**A crystal with the wanted elastic constant C44 among crystals that contain aluminium**

We go through 10 crystals that contain aluminium one at a time, computing the elastic constant C44 with PBEsol in VASP, until one lands within 4.00 GPa of 114.84 GPa.

Earlier calculations give the formation energy for each candidate, listed in the table below.

| candidate | formation energy (eV/atom) |
|---|---|
| TiAlAu (half-Heusler) | -0.46 |
| AlGa4P5 (I-4m2) | -0.44 |
| NbAlPb2O6 (Fm-3m) | -2.26 |
| Al2GaBN4 (I-42m) | -1.11 |
| Al4AsP3 (P-43m) | -0.53 |
| Al5Co (R-3c) | -0.08 |
| AlNiAg (I4mm) | -0.26 |
| Al2InBi3 (P3m1) | 0.10 |
| AlGaB2N4 (R3m) | -0.85 |
| Al3NiCu (P3m1) | -0.44 |

The choice follows a trend from earlier results: in crystals that contain aluminium, the formation energy and elastic constant C44 mostly move in opposite directions, so a higher formation energy points to a lower elastic constant C44.

1. We start with Al3NiCu and get 86.82 GPa.
2. That is too low, so we move to a crystal with a lower formation energy: AlGaB2N4, at -0.85 eV/atom. It gives 117.56 GPa.

This is the crystal we want, and the search ends.